SnO2 (rutile): setting the band gap by biaxial strain in the (100) plane

Our goal here: a band gap of 7.923 eV for SnO2 (rutile), within 0.010 eV, by choosing the right biaxial strain in the (100) plane. All runs are done with ωB97X in VASP 6.6.1. All structures used here were first relaxed with r2SCAN. You can pick from -0.75, 0, +0.75 and +1.5 %, and no other settings are possible for the runs.

Starting at 0 %, we obtain 7.823 eV.

The value is below the target, but from a single run we cannot tell the direction. A second run at −0.75 % gives 7.925 eV.

That is close enough to 7.923 eV, and the search ends after two runs.